We searched 11 crystals of space group Pmm2 for one with a density of 8.76 g/cm³, within 0.30 g/cm³, computing the density of each candidate in turn with PBEsol in VASP.

We already had the mean atomic mass of each candidate, listed here.

| candidate | mean atomic mass (u) |
|---|---|
| Ti2Nb2Si3Ge | 54.80 |
| Al8As7P | 48.21 |
| In2Ni3Ag3Sb2 | 97.28 |
| BeSiCO | 16.28 |
| NaLiCdSiO4 | 29.30 |
| Mg8Te7Se | 72.91 |
| LiScHf2O6 | 50.49 |
| Zn3CdTe3Se | 96.29 |
| InNi6CuAu4 | 109.87 |
| NiCu2Ag3Sn2 | 93.35 |
| TiAlRu6 | 85.16 |

In earlier results for crystals of space group Pmm2, the density was mostly higher where the mean atomic mass was higher. The search uses this as a guide. Starting with BeSiCO, we obtain 3.03 g/cm³. The result is under the target, so the next choice was Mg8Te7Se, with its higher mean atomic mass of 72.91 u. It gives 3.74 g/cm³. Since the result is too low, we chose In2Ni3Ag3Sb2, whose mean atomic mass is higher at 97.28 u, and obtained 8.62 g/cm³. In2Ni3Ag3Sb2 gives 8.62 g/cm³, which meets the target of 8.76 g/cm³ after three runs.